Selecting a crystal by change in volume per atom among point defects in crystals that contain selenium

This search looks among 9 point defects in crystals that contain selenium for a change in volume per atom of −0.921 %, within 0.100 %, calculating one candidate at a time with r2SCAN+D3(BJ) in VASP.

The table below lists the distance to the site's neighbours of each candidate, taken from earlier calculations.

| candidate | crystal structure | defect | mean distance to neighbours (Å) |
|---|---|---|---|
| WMo3Se4S4 | R3m | Sb-doped, cell of 24 atoms | 2.74 |
| HfSe2 | CdI2 type | 25% In | 2.74 |
| Hf4TeSe7 | P3m1 | P-doped, cell of 36 atoms | 2.53 |
| TaMo3Se8 | P-6m2 | Br-doped, cell of 36 atoms | 2.63 |
| TiSnSeS3 | P3m1 | In-doped, cell of 36 atoms | 2.69 |
| HfSn4Se10 | P-3m1 | 8.33% Bi | 2.84 |
| ZrSnSe4 | P-3m1 | Bi-doped, cell of 24 atoms | 2.83 |
| Ga4Te3Se | P3m1 | 25% Cd | 2.75 |
| VMoTe3Se | P3m1 | Sb-doped, cell of 24 atoms | 2.74 |

For point defects in crystals that contain selenium, earlier results indicate that the change in volume per atom is mostly larger where the distance to the site's neighbours is larger, which informs the choice of candidate.

The search begins with HfSe2 with 25% In, which gives 0.232 %. Br-doped TaMo3Se8 follows, as its distance to the site's neighbours of 2.63 Å is smaller and the last result was too high. The result is 0.017 %. Since the result is too high, P-doped Hf4TeSe7 is chosen for its smaller distance to the site's neighbours (2.53 Å). It gives −1.336 %. Across three runs, the search did not find the wanted crystal. Going by the results and the guiding rule, its distance to the site's neighbours ought to be between 2.53 Å and 2.63 Å. None of the untried candidates is in that range. The closest result came from P-doped Hf4TeSe7, at −1.336 %.